For AlGaPN (P3m1), which biaxial strain in the (0001) plane gives a volume per atom of 15.9 Å³? Within 0.1 Å³ is close enough. Calculations with PBE in VASP will tell. The available settings are -0.8, 0, +0.8 and +1.6 %. No others can be run.

The first run is at 0 %. It gives 15.7 Å³. The result so far is too low. Physics gives a guide here: stretching a crystal usually gives it more volume. Following it, we choose +1.6 % and obtain 16.1 Å³. Fit a straight line to the last two points. It meets the target at about +0.80 %. So the next run is at +0.8 %, the nearest setting, and gives 15.9 Å³. The result falls within the tolerance. No further runs are needed.